This search covers 10 crystals that contain silicon. The target is a band gap of 4.8 eV, within 0.1 eV, and each candidate gets its own PBE run in GPAW.

The table lists the mean nearest-neighbour distance of each candidate from earlier calculations.

| candidate | mean nearest-neighbour distance (Å) |
|---|---|
| SiSn (CsCl type) | 3.019 |
| SiSb (WC type) | 3.117 |
| HfSiO4 (P6_3mc) | 1.693 |
| Cu2SiPbSe4 (I-4) | 2.454 |
| NiPt3Si3Ge (Pm) | 2.422 |
| Si5GeSn2 (Pm) | 2.427 |
| CoNi2RuSi8 (P2/m) | 2.344 |
| Hf2SiGeO8 (P-1) | 1.882 |
| SiGe (zinc blende) | 2.430 |
| W2Si3Ge (P4mm) | 2.616 |

Earlier results show a trend for crystals that contain silicon. A larger mean nearest-neighbour distance usually comes with a smaller band gap. We choose candidates with this in mind.

First candidate: NiPt3Si3Ge, with 0.0 eV. Below target. HfSiO4 has a smaller mean nearest-neighbour distance, 1.693 Å, and gives 4.8 eV. This is the crystal we wanted. We stop here.